Finding the thickness of a film with (100) faces at which Zn5Se2S3 (C2) reached the minimum direct gap we wanted

We wanted to find the thickness of a film with (100) faces at which Zn5Se2S3 (C2) had a minimum direct gap of 1.31 eV, give or take 0.03 eV. For that we ran PBEsol in VASP 6.6.1. Only the settings 4.3, 8.6, 13 and 17.3 Å are admissible for the calculations.

We started at 4.3 Å and got 2.18 eV.

That first run, at the outermost setting, gave a value that was too high. Nothing lay past it, so we went the other way to 13 Å, and the result was 1.39 eV.

The last change helped but fell short, so the next run went further, at 17.3 Å, and gave 1.32 eV.

This result was close enough to the target of 1.31 eV, and the search ended after three runs.

All of the runs from above are collected in the table below, first to last.

| thickness (Å) | minimum direct gap (eV) |
|---|---|
| 4.3 | 2.18 |
| 13 | 1.39 |
| 17.3 | 1.32 |